**Which of the films with (11-20) faces that contain sulfur has the wanted ionisation energy**

This entry searches 10 films with (11-20) faces that contain sulfur for one whose ionisation energy is 6.177 eV to within 0.060 eV. Candidates are calculated one after another with r2SCAN, using VASP.

The following table gives, for each candidate, the mean nearest-neighbour distance obtained in earlier calculations.

```
candidate,crystal structure,film,mean nearest-neighbour distance (Å)
Li2S(11-20),P6_3/mmc,9.7 Å,2.2993
KInS2(11-20),R-3m,5.9 Å,2.6626
Mg3Se2S(11-20),P3m1,6.2 Å,2.4482
BaNa2S2(11-20),P-3m1,9.1 Å,2.8037
RbYS2(11-20),R-3m,4.1 Å,2.7887
MgZn4S5(11-20),R3m,3.9 Å,2.2572
CdPb4Te4S(11-20),R3m,8.8 Å,2.8958
CdZnS2(11-20),P3m1,5.9 Å,2.3346
MgS2(11-20),R-3m,5.9 Å,2.2220
ZnHgS2(11-20),R3m,5.9 Å,2.3275
```

For films with (11-20) faces that contain sulfur, earlier calculations indicate that where the mean nearest-neighbour distance is larger, the ionisation energy is mostly lower. This trend steers the search. First to be calculated is MgZn4S5(11-20), which comes out at 6.478 eV. To bring the result down, a crystal with a larger mean nearest-neighbour distance is needed, and CdZnS2(11-20), with a mean nearest-neighbour distance of 2.3346 Å, gives 6.330 eV. By a linear estimate from the last two results, the target corresponds to a mean nearest-neighbour distance near 2.4146 Å. The closest remaining candidate is Mg3Se2S(11-20) (2.4482 Å), which yields 6.145 eV. The result lies within the allowed deviation from the target, and this crystal ends the search.